Among 12 crystals that contain zirconium, a crystal with an electronic permittivity of 6.133 is sought, within a tolerance of 0.100. Each candidate is calculated in turn, with PBEsol in the unnamed plane-wave code. The band gap of each candidate is known from earlier calculations and is listed below.

| candidate | structure | band gap (eV) |
|---|---|---|
| ZrHf5N8 | I-4 | 1.65 |
| Zr2HfTiO8 | I-42m | 3.47 |
| BaSrZr2O6 | Pmm2 | 3.24 |
| Zr3HfO8 | P-42m | 4.11 |
| Zr2TiSiO8 | Cmm2 | 2.19 |
| BaZr2PbO6 | Pmm2 | 3.36 |
| ZrSnO3 | R3m | 2.68 |
| Zr3HfO8 | C222 | 3.98 |
| Mg2Zr3TiO10 | Cm | 3.39 |
| ZrHfTi2O8 | Amm2 | 2.40 |
| BaZr2SnO6 | Pmm2 | 2.78 |
| Zr2HfN4 | I-42d | 1.44 |

The choice is guided by a trend seen in earlier results for crystals that contain zirconium: where the band gap is larger, the electronic permittivity is mostly lower.

For ZrHfTi2O8, the first candidate, the calculation gave 6.819. Too high. Following the rule of thumb, BaZr2SnO6 was chosen next for its larger band gap of 2.78 eV, and it gave 5.439. Drawing a straight line through the previous two results pointed to a band gap of about 2.59 eV. Among those left, ZrSnO3 (2.68 eV) was closest. Its result was 5.964. The search ends here without a match. On the results so far and the rule that guided the search, the wanted crystal should have a band gap between 2.40 eV and 2.68 eV, yet none of the untried candidates falls in that range. The closest result was that of ZrSnO3, at 5.964.